The aim was to find the shear strain between [100] and [001] at which the effective hole mass of AlGaTeS2 (Pmm2) reached 2.038 mₑ, within 0.003 mₑ. This was done with TM calculations in VASP 6.6.1. The crystal structures had been relaxed with HSE06 before these calculations were made. Only the settings 0, +1.5, +3 and +4.5 % were available for the runs.

Starting at 0 %, the first result was 2.019 mₑ.

Since the first run was at the limit of the range and gave too low a value, every remaining candidate lay on one side of it. The following run used +1.5 % and returned 2.030 mₑ.

A linear estimate from the last two runs put the target at about +2.6 %, so the next run was made at the nearest available setting, +3 %. It gave 2.038 mₑ.

The run at +3 % gave 2.038 mₑ, which met the target of 2.038 mₑ after three runs in all.